### A prescribed lattice parameter c for CsSnI2Cl (P4/mmm) and the pressure required to reach it

For CsSnI2Cl (P4/mmm), the pressure is sought at which the lattice parameter c amounts to 5.33 Å, with a tolerance of 0.01 Å. Calculations with PBE in CP2K 2026.2 serve to find it. The settings open to calculation are restricted to 0, 1, 2 and 4 GPa.

The search is begun at 0 GPa, where 5.59 Å is obtained. Because the current result is too high and pressure usually shortens the lattice parameters, the search proceeds to 1 GPa. The value found there is 5.51 Å. A linear estimate from the last two runs places the target at about 3.2 GPa. The run is therefore made at 4 GPa, the nearest available setting, and yields 5.33 Å. The tolerance is thereby met, and no further runs are needed.

All runs described in the preceding paragraphs are collected in the following table, in the order in which they were performed.

| pressure (GPa) | c (Å) |
|---|---|
| 0 | 5.59 |
| 1 | 5.51 |
| 4 | 5.33 |